**Selecting from films that contain iridium by density of states near the Fermi level**

The question is which of 9 films that contain iridium reaches a density of states near the Fermi level of 1.70 states/eV per atom, within 0.05 states/eV per atom. We answer it by calculating one candidate after the other with PBE in CP2K 2026.2.

Earlier calculations give the following values of mean nearest-neighbour distance for the candidates.

```
candidate           crystal structure                     film  mean nearest-neighbour distance (Å)
Ni3Pd5Ir2Ge10(100)                  –   9 Å, Ir at the surface                                2.460
TiIrSi2(010)                        –   9 Å, Si at the surface                                2.400
Ir2SnO6(001)                        –  10 Å, Sn at the surface                                1.970
NiIrSi2(010)                        –  12 Å, Ir at the surface                                2.327
PtIrSi2(010)                   P2_1/m                    7.1 Å                                2.363
NiIrGe(001)                    P4/nmm                   12.2 Å                                2.479
Ni2IrRuSi4(110)                     –   8 Å, Ir at the surface                                2.460
PdIr(110)                      P4/mmm                    3.9 Å                                2.586
ZrIr3(111)                          –   9 Å, Ir at the surface                                2.747
```

To choose the next candidate, we use a trend seen in earlier results for films that contain iridium: where the mean nearest-neighbour distance is larger, the density of states near the Fermi level is mostly higher as well.

The search opens with TiIrSi2(010). Its density of states near the Fermi level is 0.70 states/eV per atom.

Too low, then, and so the next candidate should have a larger mean nearest-neighbour distance. We take PdIr(110) (2.586 Å) and find 1.85 states/eV per atom.

A linear estimate from the last two results points to a mean nearest-neighbour distance of about 2.562 Å. Of those left, NiIrGe(001) is nearest at 2.479 Å. It gives 0.97 states/eV per atom.

With three runs completed, the search has found nothing, and it is worth seeing why it stops. The rule guiding the search, applied to the results so far, calls for a mean nearest-neighbour distance between 2.479 Å and 2.586 Å when aiming at 1.70 states/eV per atom. No untried candidate falls between those values. The closest we came was 1.85 states/eV per atom, for PdIr(110).